Finding the biaxial strain in the (001) plane that brings Ta7NbC8 (C2/m) to a chosen density

We look for the biaxial strain in the (001) plane that brings the density of Ta7NbC8 (C2/m) to 13.126 g/cm³, within 0.020 g/cm³, using PET-OMat-S calculations in UPET 0.3.1. We can compute the crystal only at -1, 0, +1 and +2 %.

The first run, at +1 %, gives 13.273 g/cm³. The value so far is too high. Since stretching a crystal usually lowers its density, the next run moves to +2 %, which gives 13.113 g/cm³. That meets the target of 13.126 g/cm³ within the tolerance, so no further runs are needed.